For MgGe2SnSb4 (Cm), the strain along [010] under uniaxial stress is varied until the transverse strain comes to −0.33 %, within 0.06 %. The calculations use r2SCAN in VASP. The choice of setting is restricted to -3, -1.5, +1.5 and +3 %.

The first run, at −1.5 %, gives 0.21 %. The search moves to +3 %, because the value is too high and a crystal that is stretched in one direction usually shrinks across it. At +3 % the result is −0.73 %. The last two results, joined by a straight line, reach the target at about +1.1 %. At +1.5 %, the nearest available setting, the result is −0.31 %. This matches the target within tolerance. Three runs in total.